The task is to find the share of Ga replaced by Al that brings the lattice parameter b of Nb3Ga3N8 (Pm) to 3.3151 Å, within 0.0030 Å, using rev-vdW-DF2 in CP2K. The runs available to us cover 0, 33.3, 66.7 and 100 %, and nothing in between.

We start at 33.3 % and get 3.3452 Å. Too high, then. With a single point there's no telling which direction helps, so we try 0 % and get 3.3685 Å. Drawing a straight line through these two points, the target falls at roughly 76 %. We go to 66.7 %, the closest setting we can use, and get 3.3238 Å. Still short of the target after that step, so the next run goes further, to 100 %. It gives 3.3158 Å. Here the result is inside the tolerance, and the search is done after four runs.

Below is every run from the steps above, kept in the order they happened.

\begin{tabular}{lr}
\hline
share replaced (\%) & b (Å) \\
\hline
33.3 & 3.3452 \\
0 & 3.3685 \\
66.7 & 3.3238 \\
100 & 3.3158 \\
\hline
\end{tabular}